Search for a target band gap among sheets that contain zirconium

Among 10 sheets that contain zirconium, a crystal with a band gap of 0.158 eV, within 0.010 eV, is sought. Candidates are calculated one after another with PBE, using Quantum ESPRESSO.

For each candidate, the mean nearest-neighbour distance has already been calculated. The values are as follows.

```
candidate,mean nearest-neighbour distance (Å)
Zr2Hf2TeSe3S4,2.61
Zr2TiSe6,2.62
Zr2Hf2Te3SeS4,2.65
ZrTiSn2S8,2.51
ZrSnTe4,2.93
ZrHf2Sn3Se12,2.71
ZrTeSe,2.76
ZrPtSe4,2.59
ZrWSe2S2,2.52
ZrHfSeS3O2,2.12
```

Earlier results for sheets that contain zirconium show that those with a larger mean nearest-neighbour distance mostly have a smaller band gap. This guides the choice of candidates.

Beginning with ZrPtSe4, the calculation yields a band gap of 0.222 eV. This is above the target, so a crystal with a larger mean nearest-neighbour distance is taken next. The choice is Zr2Hf2TeSe3S4, whose mean nearest-neighbour distance is 2.61 Å, and it gives 0.352 eV. Against the expected tendency, Zr2Hf2TeSe3S4 takes the result further from the target. The mean nearest-neighbour distance evidently does not determine the outcome alone, and the search goes on. To bring the result down, a candidate with a larger mean nearest-neighbour distance is needed. The next calculation is for ZrHf2Sn3Se12, with a mean nearest-neighbour distance of 2.71 Å, and gives 0.000 eV. On a linear estimate from the last two results, the target corresponds to a mean nearest-neighbour distance of about 2.67 Å. The nearest remaining candidate is Zr2Hf2Te3SeS4, with 2.65 Å. It gives 0.000 eV. Because the result lies below the target, the choice falls on a crystal with a smaller mean nearest-neighbour distance, namely Zr2TiSe6 (2.62 Å). The calculated value is 0.153 eV. The crystal thus meets the target of 0.158 eV, and the search concludes.